I look for an electron affinity of 4.11 eV, within 0.03 eV, among 10 films that contain selenium. The calculations are done with PBE+D3(BJ) in CP2K 2026.2, one crystal at a time. The geometries used here come from an earlier relaxation with PBE, which is a different method.

Here is the band gap of each candidate, as found in earlier calculations.

```
candidate          crystal structure                    film  band gap (eV)
Bi2Se3(100)                     Pnma                   5.8 Å          1.019
Zn2CdSe3(11-20)                 P3m1                   8.3 Å          1.629
ZnHgSe2(11-20)                  P3m1                   4.2 Å          1.977
ZnCdSe2(11-20)                  P3m1                   4.2 Å          2.421
CdHg4TeSe4(010)                 Imm2                   4.5 Å          1.081
Cs2SeC2SN2(100)                    –  8 Å, Se at the surface          3.804
Ga4CdAs4Se(11-20)                R3m                   8.2 Å          1.146
Zn5TeSe2S2(100)                I-4m2                   6.1 Å          1.468
Cu2GeSe3(100)                   Imm2                   4.0 Å          0.654
ZnCdTeSe(11-20)                 P3m1                   4.4 Å          2.359
```

Earlier results for films that contain selenium show that those with a larger band gap mostly have a smaller electron affinity. I use this to guide my choice.

To begin, I calculate ZnCdSe2(11-20) and obtain an electron affinity of 3.63 eV.

The result is too low. The next candidate should have a smaller band gap, so I take ZnHgSe2(11-20), with 1.977 eV, and obtain 3.89 eV.

A straight line through the last two results puts the target at a band gap of about 1.601 eV. Of the crystals left, Zn2CdSe3(11-20) comes nearest, at 1.629 eV, and it gives 4.14 eV.

That meets the target 4.11 eV within the tolerance, so the search ends with this crystal.